**Which of the crystals that contain hafnium has the wanted band gap**

A band gap of 1.0 eV, within 0.2 eV, is wanted from one of 10 crystals that contain hafnium. Calculations with HSEsol in VASP 6.6.1 test the candidates one after another. The structures were relaxed beforehand with PBEsol.

The mean atomic mass of every candidate is known in advance. It is listed below.

```
candidate	structure	mean atomic mass (u)
HfSnS4	Imma	70.91
HfTi3O8	C222	37.51
ZrHfSi2O8	I-4m2	37.82
HfTi3O8	Pm	37.51
BaSrHfTiO6	Pmm2	54.73
HfWO4	P4/mmm	71.05
ZrHfO4	P-4m2	55.62
SrHfSb2S2	P4mm	95.62
BaSrHfTiO6	F-43m	54.73
ZrHfO4	I4_1md	55.62
```

Among crystals that contain hafnium, those with a higher mean atomic mass mostly have a smaller band gap, according to earlier results. The search follows this.

BaSrHfTiO6 (Pmm2) is tried first. Its band gap is 4.0 eV. This lies above the target. We move to a higher mean atomic mass and pick HfWO4 (71.05 u). It gives 0.0 eV. With a straight line through the last two results, we expect the target near a mean atomic mass of 66.97 u. We take HfSnS4 (70.91 u) and get 1.1 eV. This is the crystal we looked for.